### Crystals that contain tin: selection by band gap

For 11 crystals that contain tin, the question is which one reaches a band gap of 1.57 eV within 0.10 eV. One candidate after another is calculated with PBE+rVV10L, using VASP. The geometries come from an earlier relaxation with PBE.

Listed below is the mean atomic mass of each candidate, known before the search.

```
candidate,mean atomic mass (u)
Zr3SnO8 (I-42m),43.4
HfSnO4 (P2/c),60.2
Fe8Si6GeSn (R3),50.4
NaSn2As2 (C2/m),82.1
SrSnO3 (I4/mcm),50.9
PdSn4 (Ccce),116.3
Ge2SnN4 (P2_1/m),45.7
Ba2SrTi2SnO9 (Cmmm),48.0
GeSn (R-3m),95.7
SiSn3C4 (P-43m),54.0
Ge3Sn2S5 (C2/m),61.6
```

For crystals that contain tin, earlier results indicate that the band gap is mostly smaller where the mean atomic mass is higher. This trend guides the choice. For the first candidate, GeSn, the band gap comes out as 0.00 eV. A lower mean atomic mass is needed after this low result, and Ge3Sn2S5, at 61.6 u, is calculated next, giving 0.00 eV. This is too low, so a crystal with a lower mean atomic mass comes next: Zr3SnO8, whose mean atomic mass is 43.4 u. It gives 3.67 eV. According to a linear estimate from the last two results, the target corresponds to a mean atomic mass of about 53.8 u. The nearest remaining candidate is SiSn3C4, at 54.0 u, which yields 1.59 eV. This crystal is therefore the one sought, and the search ends.